**Screening crystals of three elements by formation energy**

Which of 10 crystals of three elements has a formation energy of -0.750 eV/atom, within 0.070 eV/atom? To answer this, we calculated the formation energy of the candidates one at a time, with optB88-vdW in SIESTA 5.4.2.

The table below lists the mean nearest-neighbour distance of the candidates, taken from calculations carried out earlier.

```
candidate  structure  mean nearest-neighbour distance (Å)
HfRuB          P-62m                               2.4160
ZrHfCl8           P2                               2.3948
LiScO2      P6_3/mmc                               1.8674
Al4As3P         Amm2                               2.4515
Mn2AsBr         P3m1                               2.4781
Ga4PN3         P-43m                               2.0689
HfGeN2        P4/mmm                               2.2952
NbIrSi          Pnma                               2.5149
YAlN2           P3m1                               2.0218
Al4SbN3           Cm                               1.9958
```

Earlier results for crystals of three elements show that those with a larger mean nearest-neighbour distance mostly also have a higher formation energy, and this was used to guide the choice of candidates. Our starting point was LiScO2, for which the calculation gave -3.197 eV/atom. That was lower than wanted, so the search continued with NbIrSi, which has a larger mean nearest-neighbour distance at 2.5149 Å. Its result was -0.784 eV/atom. With this result the sought crystal had been found, and no further candidates were examined.